Search over biaxial strain in the (001) plane for Sr2TiSnO6 (Fm-3m). Goal: minimum direct gap = 3.22 eV within 0.01 eV. Runs: PBEsol, VASP 6.6.1. Runs are available only at -2, -1, 0, +1 and +2 %.

The first calculation, at +1 %, gives 3.07 eV. Below target, direction unknown from one point. Second run at +2 % gives 2.98 eV. Estimate by straight line: -0.7 %. Next run at -1 %: 3.19 eV. Continue further, to -2 %: 3.22 eV. That meets the tolerance. No further runs needed.